Searching crystals of three elements for a chosen mean nearest-neighbour distance

The target is a mean nearest-neighbour distance of 2.74 Å, within 0.04 Å, and the candidates are 13 crystals of three elements. Calculations with PBEsol in VASP are run for one of them at a time.

We already know the mean atomic mass of all candidates, as follows.

\begin{tabular}{lrr}
\hline
candidate & structure & mean atomic mass (u) \\
\hline
InPt5Pb & P4/mmm & 185.35 \\
CrMoO6 & Amm2 & 30.49 \\
Ga6InSb7 & Imm2 & 98.96 \\
TiVN2 & R-3m & 31.71 \\
MgCrO3 & cubic perovskite & 24.86 \\
LuGaB4 & Cmmm & 47.99 \\
Si5GeN8 & I-4 & 23.22 \\
La2YCd3 & P-3m1 & 117.33 \\
Ti3Al2W & P4/mmm & 63.57 \\
GaInAs2 & Aem2 & 83.60 \\
CrNiTe2 & P-3m1 & 91.47 \\
Sc3GaN4 & P4/mmm & 32.58 \\
Ca3Zn4Sb4 & Immm & 78.98 \\
\hline
\end{tabular}

We are guided by earlier results for crystals of three elements, in which those with a higher mean atomic mass mostly show a larger mean nearest-neighbour distance.

Our first choice is InPt5Pb. The result is 2.80 Å.

We are above the target, so we move to a lower mean atomic mass and take La2YCd3 (117.33 u). The result is 3.25 Å.

The result for La2YCd3 moved away from the target, against the rule of thumb, so the mean atomic mass is not all that counts. We continue with the search. We are above the target, so we move to a lower mean atomic mass and take Ti3Al2W (63.57 u). The result is 2.72 Å.

This crystal satisfies the requirement, and we can stop after three runs.